Our task concerns SnSeS (P3m1). We look for the biaxial strain in the (0001) plane at which its mean nearest-neighbour distance is 2.5995 Å, within 0.0020 Å. The calculations use LDA and run in CP2K 2026.2. Keep in mind that only a few settings are available. They are -1.5, -0.75, 0, +0.75 and +1.5 %.

The first run is at 0 %. It gives 2.6171 Å.

The current value is too high. Here the physics helps, since stretching a crystal usually moves its atoms apart. The next setting is therefore -1.5 %. It gives 2.6005 Å. This result is within the tolerance. No more runs are needed.